The question is at which biaxial strain in the (001) plane the mean nearest-neighbour distance of Si3Ge3SnC (Cm) reaches 2.144 Å, within 0.001 Å. We answer it with PBE calculations in VASP 6.6.1. For this question, the choice is limited to -2.25, -1.5, -0.75 and 0 %, since those are the only settings at which runs are possible.

We start at 0 %. This gives 2.159 Å. At this point the result is too high. It is known that stretching a crystal usually moves its atoms apart. Following that, the next run uses −1.5 %, and the value there is 2.149 Å. Drawing a straight line through the last two results, the target falls at about −2.25 %. The nearest setting we can use is −2.25 %. It gives 2.144 Å. That meets the target within the tolerance, which ends the search after three runs.